Which of 15 films that contain oxygen has an electron affinity of 4.41 eV, within 0.10 eV? To find out, we calculate the electron affinity of one candidate after another with rSCAN in VASP 6.6.1. The crystal structures used here had been relaxed beforehand with PBEsol.

The following table lists the band gap of each candidate, taken from earlier calculations.

```
candidate        crystal structure                     film  band gap (eV)
Al2O3(0001)                   R-3c                   13.0 Å           5.64
Li2HfO3(010)                  C2/c                    8.9 Å           3.74
TaVO5(010)                  P2_1/m                    5.6 Å           2.35
Sc2SnSe2O3(001)                  –  10 Å, Se at the surface           0.21
Ca2MgO3(001)                     –  14 Å, Mg at the surface           3.48
TiSiN2O(010)                    Cc                   11.6 Å           2.14
Si2SO3(0001)                     –    7 Å, S at the surface           3.36
Ga3InO6(100)                     –  12 Å, In at the surface           2.70
TaNO(001)                   P2_1/c                    7.7 Å           2.18
V2Cd2O7(110)                  C2/m                   16.3 Å           2.86
Na2SO4(010)                   Fddd                    7.3 Å           4.99
CsRbCu2O4(010)                Amm2                   12.7 Å           0.68
HfWO4(100)                    P2_1                    9.8 Å           0.44
HfTiO4(100)                   C2/m                   15.1 Å           2.55
SrCa2O3(001)                     –  14 Å, Sr at the surface           2.28
```

Among films that contain oxygen, a larger band gap has mostly gone together with a smaller electron affinity in earlier results. The search uses this as a guide.

The search begins with Sc2SnSe2O3(001). Its calculated electron affinity is 5.49 eV. This is too high, so a crystal with a larger band gap is next: TiSiN2O(010), whose band gap is 2.14 eV. It gives 3.33 eV. A straight line through the last two results places the target at a band gap of about 1.17 eV. The closest remaining candidate is CsRbCu2O4(010) (0.68 eV), which gives 3.23 eV. The step to CsRbCu2O4(010) increased the distance to the target. Clearly the band gap does not account for everything, so we continue. Since the value is too low, the next candidate is HfWO4(100), with a smaller band gap of 0.44 eV. Its result is 4.36 eV. The search is complete after four runs, with this crystal as the result.